Finding the biaxial strain in the (001) plane that gives HfSi2GeSn2N8 (Pm) a target in-plane stress

Here I determine, with LDA calculations in the unnamed code, the biaxial strain in the (001) plane at which HfSi2GeSn2N8 (Pm) has an in-plane stress of -3.99 GPa within 0.40 GPa. My calculations cover -1.6, -0.8, +0.8 and +1.6 % and nothing else.

At -0.8 %, the first result is -1.89 GPa. The value so far is too high. Since more stretching needs more tensile stress, I moved to -1.6 %, which gave -3.80 GPa. With this, the search is done. The result is within the tolerance, and it took two runs.